Tuning the Fermi velocity of NaSrIn2 (Heusler) by strain along [110] under uniaxial stress

At which strain along [110] under uniaxial stress does the Fermi velocity of NaSrIn2 (Heusler) reach 7.853 ×10⁵ m/s, within 0.020 ×10⁵ m/s? This was determined by PBE calculations in the unnamed code. The setting may take the values -2.4, -1.6, -0.8 and 0 % and no others.

The first run, at -0.8 %, gives 7.888 ×10⁵ m/s.
The result lies too high, and one run alone does not indicate the direction of change. A second calculation at 0 % yields 7.929 ×10⁵ m/s.
A linear estimate from the last two results places the target near -1.48 %, so the next run is made at -1.6 %, yielding 7.787 ×10⁵ m/s.
Neither -1.6 % nor -0.8 %, the two neighbouring settings whose results enclose 7.853 ×10⁵ m/s, comes within the tolerance. The nearer result belongs to -0.8 % and amounts to 7.888 ×10⁵ m/s. A linear estimate between the two points gives about -1.08 % for the target.